Finding the biaxial strain in the (001) plane that sets the volume per atom of GaInAs2 (P-4m2)

We look for the biaxial strain in the (001) plane that brings the volume per atom of GaInAs2 (P-4m2) to 25.71 Å³. A deviation of 0.04 Å³ is allowed. The method is vdW-DF-C09, in SIESTA. The choice of setting is limited to -1.5, -0.75, 0, +0.75 and +1.5 %.

First run: 0 %. Result: 26.08 Å³. The value so far is too high. We know that stretching a crystal usually gives it more volume. So the next setting is -0.75 %. It gives 25.89 Å³.

The last two runs give a straight line. It reaches the target at about -1.46 %. We run at -1.5 %, the nearest setting, and get 25.69 Å³. This meets the target 25.71 Å³. No further runs are needed.